### Which of the crystals of space group Pc that contain oxygen has the wanted transverse speed of sound

Sought is a crystal among 8 crystals of space group Pc that contain oxygen whose transverse speed of sound lies within 0.04 km/s of 4.03 km/s. Calculations use PET-OMat-S in UPET 0.3.1, one candidate after another.

The mean atomic mass of each candidate is already known:

```
candidate  mean atomic mass (u)
HfWO4                        71
HfNbO4                       56
TiVO4                        27
TiNbO4                       34
ZrVO4                        34
ZrWO4                        57
HfVO4                        49
HfWN2O2                      70
```

Guide for the choice: in earlier results for crystals of space group Pc that contain oxygen, the transverse speed of sound is mostly lower where the mean atomic mass is higher.

Candidate one, ZrWO4, has a transverse speed of sound of 3.47 km/s.

Since the value is too low, the search moves to a lower mean atomic mass. The choice is HfVO4 (49 u), which gives 3.52 km/s.

That is too low, so a crystal with a lower mean atomic mass comes next: ZrVO4, with a mean atomic mass of 34 u. It gives 4.03 km/s.

This is the crystal that was looked for, so the search ends here.